Adjusting the biaxial strain in the (001) plane to set the volume per atom of YSc2InN4 (P4/mmm)

We look for the biaxial strain in the (001) plane that brings the volume per atom of YSc2InN4 (P4/mmm) to 12.495 Å³, with a tolerance of 0.030 Å³. The calculations use SOGGA as implemented in VASP. The calculations are limited to a fixed set of settings, namely -1, 0, +1 and +2 %.

A first calculation at +2 % yields 12.691 Å³. So far the value is too high. Since stretching a crystal usually gives it more volume, the next run moves to the side that this points to, with +1 %, and gives 12.514 Å³. This is close enough to the target of 12.495 Å³, within the tolerance, and the search ends after two runs.